## Locating a prescribed Debye temperature among crystals of four elements

We seek, among 11 crystals of four elements, one whose Debye temperature is 150.25 K within 20.00 K, calculating the Debye temperature of one candidate at a time with MACE-MPA-0 in MACE. Mean nearest-neighbour distance of the candidates, from earlier calculations:

| candidate | mean nearest-neighbour distance (Å) |
|---|---|
| BaCaTi2O6 (Fm-3m) | 2.1466 |
| ZrHfV2S8 (P1) | 2.4415 |
| Mg2Zn9SnO12 (P31m) | 2.0121 |
| AlGaSbP (P3m1) | 2.4812 |
| PdPt2IrSi4 (Pm) | 2.4319 |
| V4Fe7RhSi4 (P-43m) | 2.4112 |
| Mg2TiGeO6 (R3) | 1.9177 |
| CoNiSiGe (Pmmm) | 2.4419 |
| Cu3Au3Sn5Sb (P3m1) | 2.7130 |
| Li2ScInS4 (P222_1) | 2.4697 |
| AlGa2SbAs2 (P3m1) | 2.5177 |

Earlier results for crystals of four elements show that those with a larger mean nearest-neighbour distance mostly have a lower Debye temperature. This guides the choice among the candidates.

First, Li2ScInS4. Result: 274.73 K. Too high, so a crystal with a larger mean nearest-neighbour distance is next: AlGa2SbAs2, with mean nearest-neighbour distance 2.5177 Å. It gives 268.90 K. Too high. Next candidate, larger in mean nearest-neighbour distance: Cu3Au3Sn5Sb (2.7130 Å), with 162.47 K. Cu3Au3Sn5Sb meets the target with 162.47 K, after three runs.